In this part we want to find which of 13 crystals that contain magnesium has a minimum direct gap of 1.31 eV, within 0.10 eV. The minimum direct gap is calculated for one candidate at a time with revPBE in FLEUR MaX-R8.1. For the crystal structures we relied on a previous relaxation done with PBEsol.

To guide the search, the table shows the known mean atomic mass of each candidate.

| candidate | structure | mean atomic mass (u) |
|---|---|---|
| MgTe2 | Pa-3 | 93.17 |
| Mg2SiO4 | spinel | 20.10 |
| MgO | rock salt | 20.15 |
| MgZnO2 | C2/m | 30.42 |
| MgS | zinc blende | 28.18 |
| Mg4TiN4 | P-43m | 22.35 |
| Mg3ZnO4 | R-3m | 25.29 |
| Mg4HfN4 | P-43m | 36.86 |
| Mg2SeS | P4/mmm | 39.91 |
| Sr2MgMoO6 | I4/m | 39.15 |
| MgZnO2 | P3m1 | 30.42 |
| MgZnO2 | R-3m | 30.42 |
| MgZn4Se2S3 | R3m | 53.99 |

Previous results for crystals that contain magnesium suggest that the mean atomic mass and the minimum direct gap tend to move in opposite directions: a higher mean atomic mass mostly means a smaller minimum direct gap. We let this guide our choice. We started with Mg4HfN4, which gives 2.82 eV. Since this is too high, the next candidate should have a higher mean atomic mass. We chose MgZn4Se2S3 (53.99 u) and got 1.87 eV. This is too high, so next we tried a crystal with a higher mean atomic mass: MgTe2, whose mean atomic mass is 93.17 u. It gives 1.10 eV. That is where we had to stop. Our results and the search rule point to a mean atomic mass somewhere between 53.99 u and 93.17 u, and none of the candidates left on the list sits in that range. MgTe2 came closest, with 1.10 eV.